## Minimum direct gap of NaYSe2 (R-3m) as a function of biaxial strain in the (0001) plane

For NaYSe2 (R-3m), the biaxial strain in the (0001) plane is sought at which the minimum direct gap equals 2.436 eV, with a tolerance of 0.010 eV. The values are obtained from calculations with PBEsol in ABINIT 10.8.3. Results can be obtained at -2.4, -1.6, -0.8 and 0 %, and at no other settings.

A first calculation is carried out at 0 % and returns 2.676 eV. Because the initial run employed an extreme setting and its result exceeded the target, the search can continue in one direction only. The setting -1.6 % is taken next and yields 2.521 eV. The last two runs, joined by a straight line, indicate the target at roughly -2.48 %. The closest setting that can be used is -2.4 %, where the result is 2.438 eV. The result is therefore close enough to the target of 2.436 eV, and the search ends after three runs.

The following table summarizes all runs in the order in which they were performed.

```
strain (%)  minimum direct gap (eV)
0                             2.676
-1.6                          2.521
-2.4                          2.438
```